**Selecting from crystals of space group Pm by Debye temperature**

We look for a crystal among 13 crystals of space group Pm with a Debye temperature of 274.6 K, to within 20.0 K. Each candidate is calculated separately, using PET-OMAD-S in UPET.

For each candidate, the volume per atom is already available from earlier calculations. The values are as follows.

```
candidate    volume per atom (Å³)
Si3GeSn2N8                   12.6
Cd2Pb6Se5S3                  25.8
KLaAl2As2                    30.5
Sn2Pb6TeSe7                  28.5
Al2In2Sb3As                  30.0
Ba4ICl7                      29.7
Al3InSb3As                   28.7
TaNbAs2                      19.6
Li6MoSiO8                    10.5
TaNbTe5                      34.5
HfV3Si4                      13.9
Si2Ge3SnN8                   12.2
Ti3VSi4                      14.1
```

Earlier results for crystals of space group Pm show that those with a larger volume per atom mostly have a lower Debye temperature. This guides which candidate to try next.

1. The first candidate is Li6MoSiO8, and its Debye temperature comes out as 534.3 K.
2. That is too high, so the next candidate has a larger volume per atom: Cd2Pb6Se5S3, with 25.8 Å³. It gives 184.5 K.
3. The linear estimate from the last two results is a volume per atom of about 21.9 Å³. We take TaNbAs2, the nearest candidate left with 19.6 Å³, and obtain 269.8 K.

This crystal therefore meets the target of 274.6 K, and the search is complete after three runs.